# A crystal among crystals of space group Amm2 that contain boron with the target net spin moment per atom

I went looking among 9 crystals of space group Amm2 that contain boron for one with a net spin moment per atom of 0.20 μB (tolerance 0.01 μB), running VASP 6.6.1 with PBEsol on one candidate after another. For each candidate, the volume per atom is known from calculations done before:

| candidate | volume per atom (Å³) |
|---|---|
| FeCo3Ni4B4 | 8.462 |
| Fe2Ni3IrB6 | 8.227 |
| Fe3CoNi4B4 | 8.531 |
| Co4Ni3PtB4 | 8.890 |
| MnFe2Ni3B6 | 7.784 |
| VMnB2 | 8.442 |
| FeCoNi6B4 | 8.490 |
| FeCo2NiB4 | 7.663 |
| FeCoB2 | 7.641 |

For crystals of space group Amm2 that contain boron, previous results suggest that a larger volume per atom tends to mean a larger net spin moment per atom, and I picked candidates accordingly.

1. I started with FeCo3Ni4B4, whose net spin moment per atom came out at 0.35 μB.
2. The result exceeded the target, and a candidate with a smaller volume per atom was chosen, MnFe2Ni3B6 at 7.784 Å³. This gave 0.18 μB.
3. That was too low. I tried Fe2Ni3IrB6 next, with a volume per atom of 8.227 Å³, which is larger, and found 0.21 μB.

So this one fits, and I did not need to look further.